## Finding the right strain along [100] under uniaxial stress for a target volume per atom in AlGa2As3 (Cm)

Using GFN1-xTB in tblite 0.8.0, I looked for the strain along [100] under uniaxial stress at which the volume per atom of AlGa2As3 (Cm) equals 23.14 Å³ to within 0.01 Å³. The settings available to me were limited to -1.5, -1, -0.5 and 0 %.

I began with -0.5 %, which gives 23.17 Å³. So far the value was too high. It is well established that stretching a crystal usually gives it more volume, so the next setting to try was -1.5 %, and it gave 23.07 Å³. A straight line through the last two runs reaches the target at about -0.80 %. The nearest setting available is -1 %, and it gives 23.12 Å³. No available setting meets the target of 23.14 Å³ within the tolerance. It sits between the results for -1 % and -0.5 %, which are neighbours, and the nearer one is -1 % at 23.12 Å³. Interpolating linearly between the two puts the target at about -0.80 %.